**Picking from crystals of three elements by minimum direct gap**

The question now is which of 9 crystals of three elements has a minimum direct gap of 0.661 eV, to within 0.090 eV. I calculate the minimum direct gap with vdW-DF-cx in VASP, one candidate at a time. I should add that the structures themselves were relaxed earlier with r2SCAN, not with the method used for these values. I already know the mean atomic mass of all candidates. Here it is:

| candidate | mean atomic mass (u) |
|---|---|
| TiSn3S8 (R-3m) | 55.0 |
| SiGe3O8 (Pmmm) | 31.2 |
| LiBC (P6_3/mmc) | 9.9 |
| Cd4TeSe3 (Cm) | 101.8 |
| InAlN2 (C2/m) | 42.5 |
| MgZnS2 (I-42d) | 38.5 |
| TiGe3O8 (Pmmm) | 32.8 |
| Cd2SeS (P3m1) | 84.0 |
| AlB5N6 (P3m1) | 13.8 |

Among crystals of three elements, a higher mean atomic mass has mostly gone with a smaller minimum direct gap in earlier results, so I let that steer the search.

Starting with MgZnS2, I get 2.742 eV. Too high, then. I move to Cd2SeS, whose mean atomic mass is higher at 84.0 u, and get 0.642 eV. That is within the tolerance, so this is the crystal I was looking for.